This section determines the thickness of a film with (11-20) faces that brings the minimum direct gap of KClO3 (R3m) to 5.279 eV within 0.009 eV. The calculations use PBEsol in the unnamed code. Our calculations admit no settings other than 8.6, 11.4, 14.3 and 17.1 Å.

The search opens with a run at 14.3 Å. It yields 5.161 eV. We are below the target but cannot yet tell which way to move, so we calculate at 11.4 Å as well. This gives 5.279 eV. The value falls within the tolerance, which concludes the search.